The aim is a mean nearest-neighbour distance of 2.0717 Å for NaSbO3 (R-3), within 0.0009 Å, by changing the biaxial strain in the (0001) plane. Each setting was calculated with PBEsol, using VASP. Since the calculations can only be done at -1, -0.5, 0, +0.5 and +1 %, the question really comes down to which of these settings gets closest.

I started at 0 %, which gives 2.0627 Å. The current result is too low, and stretching a crystal usually moves its atoms apart. Putting those two together, the next setting to try was +0.5 %. It gave 2.0674 Å. A linear estimate from the last two runs suggests +0.96 %. I ran the nearest available setting, +1 %, and got 2.0722 Å. This result is within the tolerance, which ends the search.

If it helps, this table lists each run from the first to the last.

```
strain (%)	mean nearest-neighbour distance (Å)
0	2.0627
0.5	2.0674
1	2.0722
```